This entry searches 11 crystals of space group Pmm2 for a volume per atom of 25.44 Å³, within 0.60 Å³. Each candidate is calculated in turn with PBE in VASP.

Known values of mean atomic mass for the candidates:

```
candidate	mean atomic mass (u)
SiC	20.05
ZrTa2WSi4	93.66
GaIn2Au3Sb2	141.72
TaAl4Co2Mo	62.84
La4Ni3Sn8	112.09
MgCd2SnSe4	85.46
Zr3HfO8	48.35
Ca2NbFeO6	32.49
BaSrZrSnO6	53.09
AlGaInAsP2	58.07
Ni3Cu2AgBi2	103.63
```

Among crystals of space group Pmm2, those with a higher mean atomic mass mostly have a larger volume per atom. The search uses this as a guide. First candidate: Ca2NbFeO6, with a volume per atom of 12.49 Å³. This is too low. A crystal with a higher mean atomic mass is next: ZrTa2WSi4, with 93.66 u. It gives 16.37 Å³. The result is below the target. The next candidate should have a higher mean atomic mass. La4Ni3Sn8, at 112.09 u, gives 25.07 Å³. The search ends with this crystal, after three runs. Its result is within the tolerance.